**Tuning the mean nearest-neighbour distance of Ta2WC3 (C2/m) by biaxial strain in the (001) plane**

Calculations with PBEsol, run in the unnamed code, were set up to find the biaxial strain in the (001) plane at which the mean nearest-neighbour distance of Ta2WC3 (C2/m) reached 2.178 Å, give or take 0.001 Å. Only a fixed set of settings was available for the simulations: -1, -0.5, 0, +0.5 and +1 %.

A first calculation at 0 % yielded 2.195 Å. With the current value too high, the search drew on a basic fact: stretching a crystal usually moves its atoms apart. Following it, the next run was made at -1 % and gave 2.178 Å. That settled it. The result lay within the tolerance, and two runs had been enough.